The task is to find the thickness of a film with (111) faces that brings the work function of Ag (fcc) to 4.415 eV, within 0.008 eV. Each run is a calculation with r2SCAN in GPAW 26.7.0. The structures used here come from an earlier relaxation with PBE. Calculations are available only at the following settings: 7.2, 9.6, 12 and 14.4 Å.

A first calculation at 9.6 Å yields 4.437 eV.

The value is above the target. The direction to move is not yet known, so we try 12 Å. The result is 4.411 eV. This is within the tolerance. No further run is needed.